## Finding the biaxial strain in the (0001) plane that gives Sn2Se3S (P-3m1) a set strain normal to the plane

The task: find the biaxial strain in the (0001) plane that gives Sn2Se3S (P-3m1) a strain normal to the plane of 0.5 %, within 0.1 %. We calculate with PBE+D3(BJ) in VASP. Our data set gives results at -1, -0.5, +0.5 and +1 % only.

We begin with −1 %. This gives 1.0 %.

Physics points the way here: a crystal that is stretched in a plane usually gets thinner across it. With the value too high, we pick −0.5 %. The result is 0.5 %. This is close enough. We end the search here.